# Exercise: the strain along [001] under uniaxial stress that gives MgGeO3 (Pnma) a chosen mean nearest-neighbour distance

Exercise: at which strain along [001] under uniaxial stress does the mean nearest-neighbour distance of MgGeO3 (Pnma) reach 1.9532 Å, within 0.0006 Å? Calculations with PBE+D3 in CP2K 2026.2 answer this. We may compute the crystal at -3, -1.5, 0, +1.5 and +3 % and at no other setting.

We begin at 0 % and obtain 1.9521 Å. Because stretching a crystal usually moves its atoms apart, a result that is too low calls for +1.5 % next. It gives 1.9549 Å. No setting meets the tolerance. The target 1.9532 Å lies between the results for the neighbours 0 % and +1.5 %, but neither is close enough. The nearer is 0 %, with 1.9521 Å, and a straight line between the two reaches 1.9532 Å at about +0.6 %.